Here we have 9 crystals that contain tantalum, and we want the one whose quasiparticle mass enhancement is 1.116, give or take 0.010. The quasiparticle mass enhancement of each candidate gets calculated with PBEsol+DMFT in w2dynamics 1.1.5 on the bands of Quantum ESPRESSO 7.5, one after the other. Before any of these calculations, the crystal structures had been relaxed with r2SCAN, which is another method. The calculations assume a paramagnet at 600 K.

So we start from what earlier calculations give for the maximum lasting d-shell moment of each candidate:

```
candidate      structure  max. lasting moment of a d shell (μB)
Ta2V2Si4AsP3        I4mm                                   0.08
Ti3Ta3SiGe2        P-62m                                   0.14
TaRu3         Cu3Au type                                   0.14
TaPd2             I4/mmm                                   0.01
TiTa              P4/nmm                                   0.31
Ba3Ti2TaO9         P-3m1                                   0.21
TaAlCo2          Heusler                                   0.49
Ti2TaW5           I4/mmm                                   0.13
Ta3NbO5               Cm                                   0.06
```

Because earlier results for crystals that contain tantalum show a larger maximum lasting d-shell moment mostly paired with a larger quasiparticle mass enhancement, the maximum lasting d-shell moment guides which candidate to try.

1. The first candidate is Ta3NbO5, and it gives 1.028.
2. This undershoots. The search turns to Ti2TaW5, whose maximum lasting d-shell moment is larger at 0.13 μB. The result is 1.045.
3. The result lies below the target. The next candidate therefore has a larger maximum lasting d-shell moment, namely Ti3Ta3SiGe2 at 0.14 μB, and gives 1.113.

So the search is over, since this crystal is the one being looked for.